Task: among 13 crystals of space group Immm that contain oxygen, locate one whose band gap lies within 0.10 eV of 2.34 eV. Each candidate gets its own r2SCAN+rVV10 calculation in the unnamed code. For each candidate, the volume per atom is already known from earlier calculations. The table collects these values.

| candidate | volume per atom (Å³) |
|---|---|
| GeSnO4 | 10.6 |
| SnSiO4 | 9.9 |
| HfNb3O8 | 12.0 |
| Si3GeSn4O16 | 10.0 |
| HfTiGe2O8 | 10.4 |
| SiGeSn2O8 | 10.2 |
| Sr2CuO3 | 14.3 |
| Ir3SnO8 | 10.9 |
| Ir3RuO8 | 10.5 |
| HfVSn2O8 | 11.6 |
| BaSrCu6O8 | 13.8 |
| Ir3WO8 | 10.8 |
| HfPb3O8 | 13.6 |

Earlier results for crystals of space group Immm that contain oxygen show that those with a larger volume per atom mostly have a smaller band gap. This guides the choice of candidates.

The calculation for GeSnO4, our first pick, gives 1.90 eV.

Since the value is too low, we try Si3GeSn4O16, which has a smaller volume per atom (10.0 Å³). Result: 2.70 eV.

A straight line through the last two results puts the target at a volume per atom of about 10.3 Å³. Of the candidates left, HfTiGe2O8 comes nearest (10.4 Å³) and gives 2.02 eV.

The linear estimate from the last two results points to a volume per atom near 10.2 Å³. The closest remaining candidate is SiGeSn2O8, at 10.2 Å³. Result: 2.39 eV.

This crystal fits 2.34 eV, so the search closes after four runs.